Here the thickness of a film with (100) faces is varied until the calculated surface energy of Ru2SbP (Pmn2_1) lies within 0.01 J/m² of 1.26 J/m². All runs use PBE in the unnamed code. The available settings are 4.7, 6.3, 7.9 and 9.4 Å, and runs at any other setting are not possible.

The initial run is made at 6.3 Å and returns 1.17 J/m².
The value lies below the target. Since one run alone does not reveal the direction, a second run is made at 7.9 Å, which gives 1.16 J/m².
Since the last change moved the value away from the target, the setting is taken to the other side, to 4.7 Å. The result there is 1.26 J/m².
The value is close enough to the target, and the workflow ends the search at this point.